### Adjustment of the density of SiSnPb4 (P3m1) by pressure

The question addressed here is what pressure gives SiSnPb4 (P3m1) a density of 8.2 g/cm³, within 0.1 g/cm³. It is answered by a sequence of PET-MAD-S 1.6 calculations in UPET 0.3.1. Calculations are available only at the following settings: 0, 1.5, 3 and 4.5 GPa.

Starting at 0 GPa, the value obtained is 7.4 g/cm³.

So far the result is too low. It is known that pressure raises the density. The search therefore moves to 1.5 GPa, which yields 7.7 g/cm³.

A linear estimate based on the last two results places the target near 4.0 GPa. The closest setting that can be used is 4.5 GPa, and it yields 8.2 g/cm³.

The deviation from the target is within the tolerance, and the search stops here.